For AlP (zinc blende), the strain along [111] under uniaxial stress is to be found at which the volume per atom equals 20.484 Å³ within 0.020 Å³. To this end, a series of calculations is performed in the unnamed plane-wave code with r2SCAN+D3(BJ)-ATM. Runs were possible at 0, +1.2, +2.4 and +3.6 % only, and the discussion below is confined to these settings.

Beginning at 0 %, the first run returns 20.353 Å³.

At +2.4 %, the calculation gives 20.645 Å³. This setting was selected because the preceding value was too low and because stretching a crystal usually gives it more volume.

Drawing a straight line through the two most recent results, the target would be met at approximately +1.1 %. The calculation is therefore made at +1.2 %, the nearest available setting, and gives 20.497 Å³.

This is sufficiently close to the target value of 20.484 Å³, and the search ends here.

In summary, the complete sequence of runs is set out in the following table.

```
strain (%),volume per atom (Å³)
0,20.353
2.4,20.645
1.2,20.497
```